Which of the crystals of space group Cm has the wanted band gap

Among 12 crystals of space group Cm, we look for one with a band gap of 0.4 eV ± 0.1 eV. Candidates are calculated one by one with PBE in GPAW 26.7.0.

Known mean nearest-neighbour distances of the candidates, from earlier calculations:

\begin{tabular}{lr}
\hline
candidate & mean nearest-neighbour distance (Å) \\
\hline
Al2In4Sb3N3 & 2.2327 \\
Si7Ge & 2.3721 \\
MgZn5O6 & 1.9949 \\
GeSnSb4Se8 & 2.6578 \\
Si4GeC5 & 1.9036 \\
Li4SiGeSe6 & 2.3911 \\
ZnBeCdHgS4 & 2.3196 \\
Ga2Ge2Te5 & 2.7399 \\
AlIn5Sb6 & 2.8033 \\
NbMoSi2Ge2 & 2.6803 \\
Zr2Si2SO7 & 1.7655 \\
Ge2Sb2S5 & 2.4912 \\
\hline
\end{tabular}

For crystals of space group Cm, a larger mean nearest-neighbour distance has mostly gone with a smaller band gap in earlier results, and the choice follows this.

The search starts with NbMoSi2Ge2, which gives 0.0 eV. Too low, so next a crystal with a smaller mean nearest-neighbour distance: Li4SiGeSe6, at 2.3911 Å. It gives 1.6 eV. By a straight line through the last two points, the target lies near a mean nearest-neighbour distance of 2.6080 Å. GeSnSb4Se8, with 2.6578 Å, comes closest and gives 0.2 eV. Since the value is too low, the next candidate has a smaller mean nearest-neighbour distance: Ge2Sb2S5, with 2.4912 Å. Result: 0.4 eV. The search is over: this is the crystal sought. Total: four runs.